Share of S replaced by Te as a means to set the mean nearest-neighbour distance of PbS (rock salt)

This section finds the share of S replaced by Te at which PbS (rock salt) has a mean nearest-neighbour distance of 3.0543 Å, within 0.0100 Å. The runs use LDA in CP2K. Runs are available only at 0, 25, 50, 75 and 100 %.

The first run, at 0 %, gives 2.9026 Å. Too low a result at the end of the range leaves only one direction open. The first run gave such a result. The next run therefore uses 25 %. It yields 2.9818 Å. A linear estimate from the last two runs puts the target near 48 %. The closest available setting is 50 %, which gives 3.0517 Å. That is within the tolerance, so no further run is needed.